## AlB3PN3 (Pmm2): pressure needed for a given effective electron mass

Target: an effective electron mass of 0.408 mₑ (within 0.008 mₑ) for AlB3PN3 (Pmm2). The pressure is varied and each setting is calculated with PBE+D3(BJ) in VASP. The answer is limited to the computed settings, which are 0, 1.5, 3 and 4.5 GPa.

The search begins at 3 GPa with a result of 0.390 mₑ. Since the result falls short of the target and a single run cannot show the direction, 1.5 GPa is tried next. The result is 0.432 mₑ. Settings 1.5 GPa and 3 GPa are adjacent and their results enclose the target of 0.408 mₑ. Neither lies within the tolerance, so the search ends without a match. The nearest result is 0.390 mₑ, from 3 GPa. Interpolating linearly gives about 2.4 GPa.